The biaxial strain in the (001) plane at which Tl4PbTe3 (I4/mcm) attains a prescribed minimum direct gap

The biaxial strain in the (001) plane is varied until the minimum direct gap of Tl4PbTe3 (I4/mcm) lies within 0.010 eV of 0.638 eV. The minimum direct gap is obtained with r2SCAN in VASP. Only the settings 0, +0.75, +1.5 and +2.25 % are available for calculation.

A first calculation at 0 % gives 0.458 eV.

A value that is too low at the end of the range leaves only one direction open. This was the case for the first run. The next run used +1.5 %. The calculation gave 0.632 eV.

The target is met at +1.5 %, with 0.632 eV. In total, two runs were made.